# The biaxial strain in the (001) plane at which MgHgS2 (P-4m2) reaches a given volume per atom

Question: at which biaxial strain in the (001) plane does the volume per atom of MgHgS2 (P-4m2) reach 23.589 Å³, within 0.020 Å³? Calculations with LDA in CP2K answer it. Only the following settings are available: -2, -1, 0, +1 and +2 %.

The search begins at 0 %, with a result of 23.511 Å³. Because stretching a crystal usually gives it more volume and the current value is too low, the next setting to try is +2 %. This yields 23.649 Å³. From the last two runs, a straight line puts the target at about +1.1 %. At +1 % the value is 23.590 Å³. This lies within the tolerance. The search ends.